Search for the strain along [1-100] under uniaxial stress that gives Al3Ga2As3P2 (R3m) a target volume per atom

The question is at which strain along [1-100] under uniaxial stress the volume per atom of Al3Ga2As3P2 (R3m) reaches 22.01 Å³, within 0.02 Å³. Calculations with PBEsol in VASP answer it. Only the settings 0, +1, +2 and +3 % are available for runs.

The first setting is +1 %. It yields 21.91 Å³.

The current value is too low. It is known that stretching a crystal usually gives it more volume. The next setting is chosen on that basis. The run uses +2 %. It gives 22.02 Å³.

The tolerance is met. The search concludes with two runs in total.